**Picking one of the crystals of three elements by its density**

Here we ask which of 9 crystals of three elements comes within 0.100 g/cm³ of a density of 7.334 g/cm³. Calculations with LDA in SIESTA are run for one candidate after another.

For every candidate, the mean atomic mass is known in advance and listed below.

```json
[
  {"candidate": "Al2CoCu", "structure": "P4/mmm", "mean atomic mass (u)": 44.11},
  {"candidate": "MgPtSb", "structure": "half-Heusler", "mean atomic mass (u)": 113.72},
  {"candidate": "Pd2SeO", "structure": "Fmmm", "mean atomic mass (u)": 76.95},
  {"candidate": "BaSb2O6", "structure": "P-31m", "mean atomic mass (u)": 52.98},
  {"candidate": "Sc2ZnPd", "structure": "Heusler", "mean atomic mass (u)": 65.43},
  {"candidate": "Pb4Se3S", "structure": "P-6m2", "mean atomic mass (u)": 137.22},
  {"candidate": "Li8WO6", "structure": "R-3", "mean atomic mass (u)": 22.36},
  {"candidate": "Ca3SnSe", "structure": "Pm-3m", "mean atomic mass (u)": 63.58},
  {"candidate": "Zr3CN", "structure": "R3c", "mean atomic mass (u)": 59.94}
]
```

Among crystals of three elements, a higher mean atomic mass usually goes with a higher density, according to earlier results. This helps us decide which candidate to try next. Starting with Li8WO6, we find a density of 4.491 g/cm³. That is too low, so next we take a crystal with a higher mean atomic mass: Sc2ZnPd, whose mean atomic mass is 65.43 u. It gives 6.429 g/cm³. A straight line through the last two results puts the target at a mean atomic mass of about 85.54 u. Of the candidates left, Pd2SeO comes nearest (76.95 u), and it gives 8.024 g/cm³. Here the search stops. If we follow the rule that guided it and take the results so far into account, the wanted crystal should have a mean atomic mass no lower than 65.43 u and no higher than 76.95 u. No untried candidate lies in that interval. Our closest result was for Pd2SeO, which gave 8.024 g/cm³.